Goal: an ionisation energy of 5.6 eV, within 0.1 eV. Candidates: 14 films that contain phosphorus. Method: PBE in GPAW 26.7.0, one candidate per run. Earlier calculations give the band gap of each candidate:

| candidate | crystal structure | film | band gap (eV) |
|---|---|---|---|
| SrCuP(11-20) | P6_3/mmc | 4.1 Å | 0.89 |
| Ga2AsP(110) | – | 8 Å, P at the surface | 1.08 |
| In5As2P3(100) | Imm2 | 4.3 Å | 1.71 |
| LiBeP(100) | P4/nmm | 5.4 Å | 0.82 |
| AlGaInP3(11-20) | P3m1 | 4.0 Å | 2.09 |
| K4BeAsP(11-20) | R3m | 11.3 Å | 0.54 |
| MgSiP2(010) | Pna2_1 | 4.0 Å | 1.69 |
| In2AsP(100) | Pmn2_1 | 8.6 Å | 1.00 |
| Li2Zn2AsP(11-20) | R3m | 4.1 Å | 1.53 |
| Al2In3As4P(010) | Cm | 8.4 Å | 1.27 |
| In4SbAsP2(010) | Cm | 8.7 Å | 0.94 |
| AlIn2AsP2(11-20) | P3m1 | 6.2 Å | 0.71 |
| CaCd2P2(11-20) | P-3m1 | 4.3 Å | 1.14 |
| BaFe2P2O8(100) | P-1 | 8.1 Å | 0.42 |

Earlier results for films that contain phosphorus show that a larger band gap mostly goes with a higher ionisation energy. This guides the choice. We start with LiBeP(100). The result is 4.5 eV. Since the result is too low, we choose a crystal with a larger band gap. This is Li2Zn2AsP(11-20), at 1.53 eV. Its result is 4.1 eV. The result for Li2Zn2AsP(11-20) moved away from the target. This goes against the rule of thumb. So band gap is not all that counts. The search goes on. Since the result is too low, we choose a crystal with a larger band gap. This is AlGaInP3(11-20), at 2.09 eV. Its result is 5.6 eV. So this is the crystal we were looking for.